For HgTe (zinc blende), the volume per atom is to be brought to 34.690 Å³, within 0.300 Å³, by choice of share of Hg replaced by Zn. Each run is a calculation with PBEsol in GPAW. Admissible settings: 0, 25, 50, 75 and 100 %. No intermediate values can be computed.

Starting at 50 % gives 30.927 Å³. Since the value is below the target and one run gives no direction, the next run is at 75 %. The result is 29.311 Å³. Since the last step increased the distance to the target, 25 % is tried next. The result is 32.679 Å³. Since the last step fell short, 0 % is tried next. The result is 34.484 Å³. The result lies within the tolerance, and the search stops here, after four runs.